For ZrHf3O8 (Amm2), the task is to tune the shear strain between [010] and [100] until the band gap is 4.11 eV to within 0.01 eV. The calculations were done with PBE in VASP 6.6.1. Only 0, +1.8, +3.6 and +5.4 % are available as settings for the runs, so intermediate values can't be checked directly.

The first setting tried is 0 %, which gives 4.38 eV. That first value was too high, and because it came from the setting at the edge of the range, there's just one direction left to try. +1.8 % came next and gave 4.34 eV.

That was a step in the right direction but too small. At +3.6 %, further on, the result is 4.24 eV. Going by a straight line through the previous two points, the target should be near +5.9 %. At +5.4 %, the nearest setting on offer, the result is 4.11 eV. This one is inside the tolerance, which ends the search.